# Finding the biaxial strain in the (0001) plane that gives Co7Rh3 (P3m1) the wanted density of states near the Fermi level

Goal: find the biaxial strain in the (0001) plane at which Co7Rh3 (P3m1) has a density of states near the Fermi level of 1.038 states/eV per atom, give or take 0.002 states/eV per atom. Method: PBEsol in GPAW. Calculations were possible at -2, -1, 0, +1 and +2 %, and at no other settings.

Run 1 at 0 % comes out at 1.055 states/eV per atom. That's too high, and one run doesn't show which way to go, so the next is at +2 %. It gives 1.123 states/eV per atom. Wrong direction. Going to the other side, at −2 %, gives 1.037 states/eV per atom. Good enough. The search ends here, after three runs in total.